This search looks for the pressure at which the lattice parameter b of Ga4Te3S3 (Immm) equals 5.616 Å, with a tolerance of 0.005 Å. The calculations are done with PET-OMat-S in UPET 0.3.1. No setting other than 0, 1, 2 and 4 GPa is available for a run.

Run one is made at 0 GPa and gives 5.661 Å. It is established that pressure usually shortens the lattice parameters. With the value so far too high, the search continues at 1 GPa. The result is 5.640 Å. The last two runs, joined by a straight line, meet the target near 2.1 GPa. Of the available settings, 2 GPa is closest. It gives 5.616 Å. This is within the tolerance, and the search ends.

All runs are collected in the following table, in chronological order.

```
pressure (GPa),b (Å)
0,5.661
1,5.640
2,5.616
```